# Target shear modulus among crystals of four elements

We search 11 crystals of four elements for a shear modulus of 32 GPa within 4 GPa. The shear modulus of each candidate is calculated separately with PBEsol in VASP 6.6.1.

For each candidate, the volume per atom has been calculated before. These values are summarised in the table that follows.

```json
[
  {"candidate": "BaTaNO2", "structure": "P4/mmm", "volume per atom (Å³)": 13.74},
  {"candidate": "K3NaTe2O6", "structure": "P-3", "volume per atom (Å³)": 18.09},
  {"candidate": "TaNbTl2O6", "structure": "P4/mmm", "volume per atom (Å³)": 13.14},
  {"candidate": "Tl2Pt10AsP", "structure": "Pmmm", "volume per atom (Å³)": 16.16},
  {"candidate": "Al2Ga2P3Cl3", "structure": "C2", "volume per atom (Å³)": 19.89},
  {"candidate": "Y2TaNbO8", "structure": "P2", "volume per atom (Å³)": 12.06},
  {"candidate": "Nb2Fe2SbAs", "structure": "P-4m2", "volume per atom (Å³)": 15.98},
  {"candidate": "MgZn2CdO4", "structure": "R3m", "volume per atom (Å³)": 12.84},
  {"candidate": "InBAsN", "structure": "P3m1", "volume per atom (Å³)": 14.79},
  {"candidate": "BaCaC2O6", "structure": "R-3m", "volume per atom (Å³)": 13.87},
  {"candidate": "K3Mo2IO7", "structure": "P6_3/mmc", "volume per atom (Å³)": 19.43}
]
```

For crystals of four elements, earlier results link the volume per atom to the shear modulus. Those with a larger volume per atom mostly have a lower shear modulus. The search makes use of this trend. Candidate 1 is InBAsN. Its shear modulus is 65 GPa. The value lies above the target. The next choice is Nb2Fe2SbAs, with a larger volume per atom of 15.98 Å³. It gives 94 GPa. Contrary to the expected trend, Nb2Fe2SbAs lies further from the target. The volume per atom alone does not decide the outcome. Since the value is too high, Al2Ga2P3Cl3 is taken next for its larger volume per atom of 19.89 Å³. The result is 30 GPa. This crystal meets the target within the tolerance. The search is complete.